The aim was to find, among 9 crystals of four elements, one whose band gap is 1.86 eV to within 0.10 eV. I used PW91 in SIESTA and calculated one candidate at a time. Values of the formation energy from earlier calculations are available for all candidates. They are listed here.

```
candidate   structure  formation energy (eV/atom)
Cs2AuPtH6       Fm-3m                     -0.2940
Sr3LiSbO6        R-3c                     -2.5578
AlGaAsN          P3m1                     -0.3413
Ta2NbWO8         P2/m                     -2.4748
Ag2ReTcO8         I-4                     -1.3535
Sc4AlInOs2       Pmmm                     -0.5339
CsRbZrF6         P3m1                     -3.7166
TaNbAg2O6          R3                     -2.0290
Mg2HgSeS2        Imm2                     -1.0639
```

For crystals of four elements, earlier results indicate that a higher formation energy mostly goes with a smaller value of band gap, and I chose the candidates with this in mind. I started with Sc4AlInOs2, which gives 0.00 eV. Since the result is too low, the next candidate has a lower formation energy. I chose Ag2ReTcO8 (-1.3535 eV/atom), which gives 1.66 eV. That is too low, so I turned next to a crystal with a lower formation energy: TaNbAg2O6, whose formation energy is -2.0290 eV/atom. It gives 1.86 eV. This crystal is the one I was looking for.